# Locating a wanted mean nearest-neighbour distance among crystals of four elements

The task in this entry is to find, among 9 crystals of four elements, one whose mean nearest-neighbour distance is 2.04 Å within 0.02 Å. Each candidate is calculated separately with r2SCAN in VASP. The mean atomic mass of each candidate is already known and is listed below.

| candidate | mean atomic mass (u) |
|---|---|
| ZrHfSi2O8 (Pmmm) | 37.8 |
| AlAsPN (Pmm2) | 36.7 |
| BaZr2PbO6 (Cmcm) | 62.3 |
| TaRuCN (P-6) | 77.0 |
| ScAl2In3N6 (P2/m) | 44.0 |
| Sc2Al3InN6 (Amm2) | 30.8 |
| Sc3AlB2N6 (Cm) | 22.3 |
| MgHg4Te4Se (I-4) | 141.6 |
| Zr5Ge3PbC3 (P3m1) | 76.4 |

For crystals of four elements, earlier results show that a larger mean nearest-neighbour distance mostly comes with a higher mean atomic mass. This guides my choice among the candidates.

A first calculation, for MgHg4Te4Se, gives a mean nearest-neighbour distance of 2.75 Å. To bring the value down I take ScAl2In3N6, whose mean atomic mass of 44.0 u is lower. It yields 2.17 Å. The value exceeds the target. Next comes Sc2Al3InN6, with a lower mean atomic mass of 30.8 u, and it gives 2.05 Å. So this is the crystal the search was meant to find.